Among 14 films that contain oxygen, one is sought whose electron affinity lies within 0.100 eV of 1.258 eV. Candidates are calculated one after the other, using PBE in SIESTA. The crystal structures had been relaxed with PBEsol before these calculations. Earlier calculations give the band gap of each candidate. They are listed below.

```
candidate	crystal structure	film	band gap (eV)
HfO2(010)	P2_1/c	7.8 Å	2.2
SrHfO3(100)	I4/mcm	8.6 Å	3.9
TiO2(110)	C2/m	10.7 Å	2.8
GaInO3(0001)	R-3	14.1 Å	1.8
LaClO(100)	P4/nmm	10.2 Å	4.1
MgO(110)	rock salt	14.9 Å	2.2
La2SO6(001)	C2/c	4.0 Å	4.8
RuWO4(001)	P-42_1m	11.3 Å	0.2
La2ScAlO6(11-20)	R-3	11.1 Å	3.8
TiWO5(100)	Pmn2_1	7.6 Å	2.1
KSbO3(11-20)	R-3	10.8 Å	2.4
Sr2HfTiO6(100)	I4/m	11.2 Å	3.0
MgTi2SnO6(0001)	–	9 Å, Sn at the surface	2.9
LiTaO3(11-20)	R3c	5.1 Å	3.9
```

Among films that contain oxygen, those with a larger band gap mostly have a smaller electron affinity. The search uses this as a guide. Starting with TiWO5(100) gives 4.638 eV. This is too high. A crystal with a larger band gap is next: La2SO6(001), with 4.8 eV. It gives 0.349 eV. Linear estimate from the last two results: band gap of about 4.2 eV. Nearest remaining candidate: LaClO(100), at 4.1 eV. Result: 1.187 eV. That is close enough to 1.258 eV. This crystal is the one looked for.